Searching among point defects in crystals that contain oxygen for a set value of change in volume per atom

The goal is to find, among 13 point defects in crystals that contain oxygen, a crystal with a change in volume per atom of 1.3 %. A deviation of 0.3 % is accepted. The change in volume per atom of each candidate is computed separately with HSE06 in the unnamed code.

The distance to the site's neighbours of each candidate is known from earlier calculations. The values are listed below.

```
candidate  crystal structure                      defect  mean distance to neighbours (Å)
Cu2GeO4             I4_1/amd  Ga-doped, cell of 28 atoms                            1.862
BaNiO2                  Cmcm                    12.5% Al                            1.837
AlAgO2              P6_3/mmc  Co-doped, cell of 32 atoms                            1.924
MgMoO4                  C2/m   P-doped, cell of 48 atoms                            2.242
HfNb3O6                  R-3  La-doped, cell of 40 atoms                            2.331
AlBiO3                   R3c                    7.14% Sb                            2.371
Ti4O5                   I4/m   W-doped, cell of 36 atoms                            2.123
KNbO3                   Amm2  Ru-doped, cell of 40 atoms                            1.974
Sc2Ge2O7                C2/m   S-doped, cell of 33 atoms                            2.107
Y2O3                   P-3m1                    5.56% As                            2.730
LaVO4               I4_1/amd  Ti-doped, cell of 36 atoms                            1.803
SrCuO2                P4/mmm                      25% Sb                            2.042
Li2O                    Pnma  Ni-doped, cell of 48 atoms                            2.169
```

The choice of candidates follows a trend seen in earlier results for point defects in crystals that contain oxygen. In these, a larger distance to the site's neighbours usually comes with a larger change in volume per atom.

First, La-doped HfNb3O6 is calculated. The result is 3.0 %. The result exceeds the target. So we choose Ni-doped Li2O, whose distance to the site's neighbours is smaller at 2.169 Å. Its result is 1.1 %. This crystal meets the requirement. The search ends after two runs.